At which share of Sr replaced by Ba does the volume per atom of SrHg (CsCl type) come to 33.02 Å³, within 0.20 Å³? This is determined with PBEsol in Quantum ESPRESSO 7.5. Runs exist for 0, 33.3, 66.7 and 100 % and for no other setting.

A first run at 33.3 % gives 31.52 Å³.

The result is below the target. To find the direction, a second run is made at 0 %, which gives 30.09 Å³.

A linear estimate from the last two runs puts the target at about 68 %. The nearest setting available is 66.7 %, which gives 32.90 Å³.

The result matches the target of 33.02 Å³ within tolerance, and no further runs are needed.

The runs described above are summarized in the following table, in order of execution.

| share replaced (%) | volume per atom (Å³) |
|---|---|
| 33.3 | 31.52 |
| 0 | 30.09 |
| 66.7 | 32.90 |